This entry searches 10 films with (11-20) faces for one with a surface energy of 1.52 J/m², within 0.10 J/m². Each candidate is calculated in turn with PBE in Quantum ESPRESSO. The mean nearest-neighbour distance of each candidate comes from earlier calculations and is collected in the following table.

| candidate | crystal structure | film | mean nearest-neighbour distance (Å) |
|---|---|---|---|
| WPb2(11-20) | P6_222 | 10.2 Å | 2.77 |
| ZrHf3N4(11-20) | R-3m | 6.4 Å | 2.17 |
| ZrMoN2(11-20) | P-6m2 | 6.0 Å | 2.07 |
| CdHgSeS(11-20) | R3m | 6.5 Å | 2.56 |
| NiPd(11-20) | R-3m | 6.7 Å | 2.52 |
| Ga2BiP(11-20) | R3m | 4.2 Å | 2.44 |
| AlBAs2(11-20) | R3m | 7.4 Å | 2.17 |
| In2SbP(11-20) | P3m1 | 8.9 Å | 2.63 |
| MoC(11-20) | WC type | 4.4 Å | 2.07 |
| AlGaInP3(11-20) | P3m1 | 8.0 Å | 2.39 |

In earlier results for films with (11-20) faces, the ones with a larger mean nearest-neighbour distance mostly had a lower surface energy. This serves as a guide for the search. A first calculation for Ga2BiP(11-20) yields a surface energy of 0.24 J/m². That is too low, so the next candidate has a smaller mean nearest-neighbour distance: AlBAs2(11-20), with 2.17 Å. It gives 0.53 J/m². That is below the target. Next comes ZrMoN2(11-20), with a smaller mean nearest-neighbour distance of 2.07 Å, and it gives 1.58 J/m². So this is the crystal in question, and the search stops after three runs.